Pressure required for a target c-axis lattice thermal conductivity at 300 K in SiC (wurtzite)

The question considered is which pressure brings the c-axis lattice thermal conductivity at 300 K of SiC (wurtzite) to 469.0 W/(m K), with a tolerance of 5.0 W/(m K). It is answered by PBEsol calculations in GPAW 26.7.0. Calculations are available only at the following settings: 0, 1.5, 3 and 6 GPa.

The first run, at 3 GPa, gives 496.3 W/(m K).

The result lies above the target. To establish the direction, a second calculation is performed at 6 GPa, which yields 546.2 W/(m K).

On a straight line through the last two results, the target lies at approximately 1.4 GPa. At 1.5 GPa, the closest available setting, the value is 470.6 W/(m K).

With this result the target of 469.0 W/(m K) is met within the tolerance, and the search ends.